Target maximum gap near the Fermi level among point defects in crystals that contain germanium

I look among 13 point defects in crystals that contain germanium for one with a maximum gap near the Fermi level of 2.99 eV within 0.10 eV, calculating each candidate in turn with LDA in VASP 6.6.1. Earlier calculations provide the distance to the site's neighbours for each candidate, as follows.

| candidate | crystal structure | defect | mean distance to neighbours (Å) |
|---|---|---|---|
| Si5GeN8 | Pm | O-doped, cell of 42 atoms | 1.79 |
| LuScTiGeO6 | R3 | Hf-doped, cell of 40 atoms | 2.10 |
| Zn4Si3GeN8 | P-4 | Al-doped, cell of 32 atoms | 1.91 |
| Si2Ge | P3m1 | P-doped, cell of 36 atoms | 2.32 |
| SiGeSn2O8 | C2/m | Sb-doped, cell of 36 atoms | 2.02 |
| Si2GeO6 | C2 | Sb-doped, cell of 36 atoms | 1.96 |
| SiGe5N8 | I-4 | 12.5% O | 1.93 |
| Si2GeSn3N8 | Pm | B-doped, cell of 28 atoms | 1.78 |
| HfGeO4 | Cmmm | Ga-doped, cell of 24 atoms | 2.00 |
| GeSb2Te3Se | – | 25% Sn, sheet | 3.05 |
| Si7Ge | R3m | Sb-doped, cell of 32 atoms | 2.55 |
| ZrGeO4 | I-4m2 | Ta-doped, cell of 30 atoms | 1.98 |
| SiGeO4 | Cmmm | B-doped, cell of 24 atoms | 1.93 |

In earlier results for point defects in crystals that contain germanium, the maximum gap near the Fermi level mostly falls as the distance to the site's neighbours rises, so a larger distance to the site's neighbours points to a smaller maximum gap near the Fermi level. I picked candidates on that basis.

1. My first calculation is for Sb-doped Si2GeO6 and gives 2.52 eV.
2. Since the value is below the target, I choose O-doped Si5GeN8, whose distance to the site's neighbours is smaller at 1.79 Å. Its result is 3.92 eV.
3. A linear estimate gives a distance to the site's neighbours of about 1.90 Å. The nearest remaining candidate is Al-doped Zn4Si3GeN8 with 1.91 Å, and its result is 3.08 eV.

It matches the target of 2.99 eV, so the search ends with this crystal.